Which of the 12 crystals that contain gallium has a minimum direct gap of 1.254 eV, to within 0.100 eV? Calculations with r2SCAN+rVV10 in VASP 6.6.1 answer this, taking one candidate at a time. Crystal structures were relaxed beforehand with r2SCAN. The following table gives the known mean atomic mass of all candidates.

```
candidate          mean atomic mass (u)
Al3Ga5N8 (P3m1)                      34
GaHO2 (Pmn2_1)                       26
GaCuHg2S4 (I-4)                      83
Ga2In6Te7S (Amm2)                   110
Ga4SbAs2P (P-42m)                    73
YSc2Ga2N5 (R3m)                      39
Al2Ga3Sb5 (Imm2)                     87
AlGa2As3 (P3m1)                      65
Ga7As6P (R3m)                        69
AlGa4P5 (I-4m2)                      46
AlGa3As3N (Pmm2)                     59
Sc2GaInO6 (R3)                       37
```

In earlier results for crystals that contain gallium, the minimum direct gap mostly falls as the mean atomic mass rises: a higher mean atomic mass goes with a smaller minimum direct gap. The candidates are chosen accordingly.

1. The first candidate is Ga2In6Te7S, with a minimum direct gap of 0.184 eV.
2. Too low. Next: Al2Ga3Sb5, with a lower mean atomic mass (87 u). Result: 0.928 eV.
3. A straight line through the last two results puts the target at a mean atomic mass of about 77 u. Of the crystals left, Ga4SbAs2P comes nearest, with 73 u, and gives 0.498 eV.
4. Deviation: the result for Ga4SbAs2P lies further from the target, although its mean atomic mass suggested otherwise. The mean atomic mass is not decisive by itself. The search is continued. Since the value lies below the target, AlGa2As3 is chosen for its lower mean atomic mass of 65 u. It yields 1.229 eV.

The tolerance is met, and this crystal is the one looked for. The search took four runs.